Using VASP with SG4, runs for Ta2O5 (Cmmm) at different values of share of Ta replaced by Bi are made until the maximum gap near the Fermi level comes within 0.100 eV of 1.782 eV. Only 0, 8.33, 12.5 and 25 % are available as settings for the runs.

The search starts at 0 %, which gives 2.139 eV.

With the starting run at the edge of the range and its value too high, all remaining candidates lie on one side. Result for 12.5 %: 1.077 eV.

With the target between the results at 0 % and 12.5 %, a point in between, 8.33 %, comes next, yielding 1.573 eV.

Between the neighbouring settings 0 % and 8.33 % the result passes 1.782 eV, but neither run lands within tolerance. Best available is 8.33 % (1.573 eV). Interpolating linearly gives about 5.3 %.